Target: a lattice parameter c of 4.8392 Å ± 0.0200 Å for AuC6 (P6/mmm), by adjusting the pressure. Calculations: PBEsol, GPAW 26.7.0. Only the settings 3, 6, 9 and 12 GPa are available for runs.

A first run at 12 GPa yields 4.6182 Å. Pressure usually shortens the lattice parameters. With the value so far too low, the search continues at 9 GPa, which yields 4.7215 Å.

The last two runs, joined by a straight line, point to about 5.6 GPa. The closest setting we can use is 6 GPa, giving 4.8482 Å. This matches the target of 4.8392 Å within tolerance. The search stops after three runs.